Calculations with SevenNet-0+D3(BJ) in SevenNet are used to find the biaxial strain in the (10-10) plane at which the in-plane stress of Zn5Te3Se2 (R3m) comes to 0.764 GPa, within 0.100 GPa. The choice is limited to -2, -1, +1 and +2 %, since these are the only settings at which runs can be made.

Starting at -1 %, the calculation gives -0.733 GPa. It is known that more stretching needs more tensile stress. As the value obtained so far is too low, the search moves to +1 %, and the result there is 0.723 GPa. This is within the tolerance of the target, so the search ends after two runs.